The target is a density of 6.4 g/cm³, with a tolerance of 0.1 g/cm³, among 12 crystals that contain tellurium. Each candidate is calculated separately with PBEsol in the unnamed code. Every candidate has a known mean atomic mass, shown in the following table.

```
candidate	structure	mean atomic mass (u)
Cd4HgTe4Se	R3m	124
MgZnCd2Te2Se2	P1	91
MgSn2Pb3Te6	C2/m	137
Mg3CdTe4	P-43m	87
Ag2SnTe2Se	Cmc2_1	111
Pb2TeSe	Pmmn	155
Mg2Cd2Te3S	Cm	86
Zn5CdTe3Se3	P31m	88
Zn6TeSeS4	P3m1	61
Cd2Cu4Si2Te7Se	P1	94
ScNi6Te2C2	Pm	61
In2HgTe4	Ama2	134
```

In earlier results for crystals that contain tellurium, the mean atomic mass and the density mostly rise together. A higher mean atomic mass therefore points to a higher density, and that guides the choice.

1. First up is Zn6TeSeS4. Its density comes out at 4.8 g/cm³.
2. The last result lies below the target. Going to a higher mean atomic mass, the choice is Cd2Cu4Si2Te7Se with 94 u, giving 5.8 g/cm³.
3. From the last two results, the linear estimate is a mean atomic mass of about 114 u. Among those left, Ag2SnTe2Se is nearest with 111 u. It gives 6.1 g/cm³.
4. The straight line through the two most recent results crosses the target at a mean atomic mass of about 128 u. Cd4HgTe4Se, at 124 u, is the closest candidate left and gives 6.2 g/cm³.
5. Linearly, the last two results point to a mean atomic mass near 150 u. The next candidate is Pb2TeSe, whose mean atomic mass of 155 u is nearest, and it gives 8.3 g/cm³.
6. A linear estimate from the last two points places the target near a mean atomic mass of 127 u. The nearest candidate left is In2HgTe4 (134 u), which gives 6.5 g/cm³.

That result is within the tolerance of the target, so this is the crystal the search was after.